Which of these 10 crystals that contain sulfur has an elastic constant C12 of 14.8 GPa, give or take 2.0 GPa? One candidate at a time, r2SCAN calculations in GPAW answer that.

Earlier calculations give the mean nearest-neighbour distance of every candidate, listed below.

| candidate | mean nearest-neighbour distance (Å) |
|---|---|
| YS (rock salt) | 2.760 |
| LaS (rock salt) | 2.944 |
| Pb4TeSeS2 (P3m1) | 2.853 |
| Hg3TeS2 (P3m1) | 2.613 |
| ZnCdSeS (P3m1) | 2.449 |
| ZnS (zinc blende) | 2.329 |
| PtS (rock salt) | 2.512 |
| Sn4Se3S (Pm-3m) | 2.979 |
| Zn4SeS3 (P-43m) | 2.348 |
| AlCd2AgS4 (I-42m) | 2.371 |

To pick the next candidate, it helps that earlier results for crystals that contain sulfur show the elastic constant C12 mostly falling as the mean nearest-neighbour distance rises: a larger mean nearest-neighbour distance tends to mean a lower elastic constant C12. Starting with Pb4TeSeS2, the result is 42.5 GPa. Too high. Moving to a larger mean nearest-neighbour distance, the next candidate is Sn4Se3S at 2.979 Å, giving 15.3 GPa. Close enough: this is the crystal that was wanted.